You want to know what share of Hf replaced by Zr brings the Young's modulus of HfC (rock salt) to 449 GPa, give or take 2 GPa. I find out with r2SCAN in the unnamed plane-wave code. I can run the calculations at 0, 25, 50, 75 and 100 % and at no other settings.

The first result, at 75 %, is 426 GPa. The value lies below the target. To find the direction, I add a run at 100 %, which gives 414 GPa. Going by a straight line through the last two points, the target lies at about 27 %. So I take 25 %, the nearest setting, which gives 450 GPa. That result is close enough to 449 GPa, and the search ends after three runs.